Al4Bi2O9 (Pbam): choice of biaxial strain in the (001) plane for a target mean nearest-neighbour distance

PET-OMat-S+D3(BJ) calculations in UPET 0.3.1 are used to find the biaxial strain in the (001) plane that gives Al4Bi2O9 (Pbam) a mean nearest-neighbour distance of 1.859 Å. A result within 0.001 Å counts as a match. Calculations can be run at -2.25, -1.5, -0.75 and 0 % and at no other settings.

The first calculation is done at 0 %. It gives 1.863 Å. So far the result is too high. Since stretching a crystal usually moves its atoms apart, the search moves to −0.75 %. The value there is 1.859 Å. This lies close enough to the target of 1.859 Å. The search stops after two runs.